The aim is to find the share of Ge replaced by Sn at which SiGe3 (P-4m2) has a lattice parameter a of 4.350 Å, to within 0.020 Å. I use PBEsol in the unnamed plane-wave code. Available settings: 0, 33.3, 50, 83.3 and 100 %. Calculations at other settings are not possible.

Run one, at 0 %: 3.964 Å. My first run used the setting at one end of the range, and its result came out too low. That leaves only settings on one side, so I ran 50 % next, which gives 4.202 Å. A straight line through the last two runs reaches the target at about 81 %. The nearest available setting is 83.3 %, which gives 4.353 Å. This result lies within the tolerance of the target, and I stop after three runs.